### On locating a prescribed density among crystals of two elements

The following question is considered: which of 11 crystals of two elements has a density of 6.39 g/cm³, within 0.50 g/cm³? The density is obtained with PBE in the unnamed code, one candidate after another. The mean atomic mass of each candidate is already known and is listed in the table below.

```
candidate  structure  mean atomic mass (u)
IrRu2       P6_3/mmc                131.45
SiSb2       P4_2/nmc                 90.54
RuBi           P2_13                155.02
BeH         P6_3/mmc                  5.01
Si5N          I4/mmm                 25.74
NbC2          P4/mmm                 38.98
Si6Sn           P6/m                 41.03
In4Sb           Cmmm                116.21
ZnS             Immm                 48.72
Li2P           P-6m2                 14.95
CsB3        P6_3/mmc                 41.34
```

Among crystals of two elements, earlier results indicate that the density is mostly higher where the mean atomic mass is higher. The candidates are selected with this in mind.

1. The calculation is first performed for NbC2, yielding a density of 4.32 g/cm³.
2. Since the value falls short of the target, a candidate with a higher mean atomic mass is chosen, namely ZnS (48.72 u). The calculation yields 4.46 g/cm³.
3. This result is too low, so a crystal with a higher mean atomic mass is taken next: SiSb2, with a mean atomic mass of 90.54 u. It gives 5.37 g/cm³.
4. From a straight line through the two most recent results, a mean atomic mass of about 137.42 u is expected to meet the target. The next candidate is IrRu2, whose mean atomic mass of 131.45 u comes closest, and the result is 15.51 g/cm³.
5. The value is too high. The next candidate is therefore In4Sb, whose mean atomic mass is lower, at 116.21 u, and for which 6.27 g/cm³ is obtained.

The target of 6.39 g/cm³ is met within the tolerance, and the search among the crystals ends here.